The question addressed here is what strain along [001] under uniaxial stress gives AlP (zinc blende) a volume per atom of 20.397 Å³, within 0.008 Å³. It is answered by a sequence of LDA calculations in SIESTA. Calculations are available only at the following settings: 0, +0.8, +1.6 and +2.4 %.

The search begins at 0 %, where the result is 20.227 Å³.

So far the result is too low. It is known that stretching a crystal usually gives it more volume. The search therefore moves to +1.6 %, which yields 20.337 Å³.

Linear estimation from the two latest results suggests a setting of about +2.47 %. The nearest one available, +2.4 %, returns 20.392 Å³.

This is close enough to the target of 20.397 Å³ to satisfy the tolerance. The search therefore ends, having required three runs.